# Search over shear strain between [110] and [001] for a target band gap of MgS (rock salt)

At which shear strain between [110] and [001] does the band gap of MgS (rock salt) reach 2.52 eV, within 0.01 eV? Calculations with PBE in CP2K 2026.2 are used to find it. No settings other than 0, +1.5, +3 and +4.5 % can be run.

A first calculation at 0 % yields 2.59 eV.

Because the first run sat at the edge of the range and its value was too high, the search can only move in one direction. +1.5 % is next and yields 2.52 eV.

That meets the target of 2.52 eV. Search complete.